Our target is a lattice parameter a of 3.896 Å for BaHfTi2O6 (P4/mmm), with a tolerance of 0.005 Å. The quantity to vary is the pressure. Calculations are done with r2SCAN in VASP. Only the settings 0, 4, 8 and 16 GPa are available for the calculations.

Step 1: run at 0 GPa. The value is 3.926 Å. Physics helps here: pressure usually shortens the lattice parameters. The current value is too high. So we move to 4 GPa. Its result is 3.899 Å. The value matches the target within the tolerance. The search is complete after two runs.